Our task is to find the pressure at which Sn (I4_1/amd) has a lattice parameter a of 5.7967 Å, within 0.0100 Å. We shall do this by running r2SCAN calculations in the unnamed plane-wave code. Only the following settings are available for the runs: 0, 2, 4, 6 and 8 GPa.

The first run, at 0 GPa, gives 5.8650 Å. With the value currently too high, we can use the fact that pressure usually shortens the lattice parameters. This points us to 4 GPa, which gives 5.7503 Å.

If we draw a straight line through the last two results, it meets the target at roughly 2.4 GPa. We therefore run at 2 GPa, the closest available setting, and get 5.8024 Å. The result is close enough to the target value of 5.7967 Å, so no further runs are needed.